### Search among crystals that contain magnesium for a given density

This search covers 11 crystals that contain magnesium. It seeks a density of 4.817 g/cm³ (tolerance 0.100 g/cm³) and calculates it with PBEsol in Quantum ESPRESSO 7.5 for one candidate at a time. Each candidate's mean atomic mass is known beforehand, as listed below.

```
candidate              mean atomic mass (u)
MgPdSb (half-Heusler)                    84
LiMgPdSb (F-43m)                         65
MgAlHC (P4/mmm)                          16
Mg2SeS (R-3m)                            40
Mg3AsN (Pm-3m)                           32
Mg2ZrSnO6 (I4/m)                         35
MgCoO2 (Pmn2_1)                          29
MgZn3Hg2Te6 (Cm)                        116
Mg2Sn2SeS3 (Cm)                          58
Y2MgGeO6 (P4/mmm)                        37
BaMg2Bi2 (P-3m1)                        121
```

Earlier results for crystals that contain magnesium show that those with a higher mean atomic mass mostly have a higher density. This guides the choice here.

1. For Y2MgGeO6, the first candidate, the result is 5.759 g/cm³.
2. The result exceeds the target, so the search moves to a lower mean atomic mass: MgAlHC (16 u) yields 2.702 g/cm³.
3. A straight line through the last two results puts the target at a mean atomic mass of about 31 u. Of those left, Mg3AsN comes nearest (32 u) and gives 3.606 g/cm³.
4. Too low. Next comes Mg2ZrSnO6, with a higher mean atomic mass of 35 u, giving 4.862 g/cm³.

This crystal is the one looked for, found after four runs.